### Finding the pressure at which ScVSbP (P6_3mc) reaches a set density

I search for the pressure that gives ScVSbP (P6_3mc) a density of 6.159 g/cm³ (tolerance 0.040 g/cm³), calculating with PBE in CP2K 2026.2. My calculations are restricted to 0, 5, 10, 15 and 20 GPa, so the answer has to come from those runs.

Starting point: 0 GPa, giving 5.492 g/cm³.
The last result is too low, and pressure raises the density. I therefore chose 10 GPa as the next setting. Result: 5.962 g/cm³.
A straight line through the last two runs reaches the target at about 14.2 GPa. The nearest available setting is 15 GPa, which gives 6.160 g/cm³.
This is close enough to 6.159 g/cm³, and the search ends.